Using revPBE+D3 in SIESTA 5.4.2, runs at several settings of biaxial strain in the (0001) plane are made until the mean nearest-neighbour distance of GaInN2 (R3m) lies within 0.0008 Å of 2.0309 Å. Only the following settings are available: 0, +0.75, +1.5 and +2.25 %.

To begin, 0 % is tried, giving 2.0139 Å.

Known from physics: stretching a crystal usually moves its atoms apart. With the current value too low, the search moves to +0.75 % and obtains 2.0195 Å.

Drawing a straight line through the last two results puts the target at about +2.28 %, so +2.25 % is run next and gives 2.0306 Å.

That result is close enough to the target of 2.0309 Å, and the search stops after three runs.

Listed below, in order of execution, are the runs described so far.

| strain (%) | mean nearest-neighbour distance (Å) |
|---|---|
| 0 | 2.0139 |
| 0.75 | 2.0195 |
| 2.25 | 2.0306 |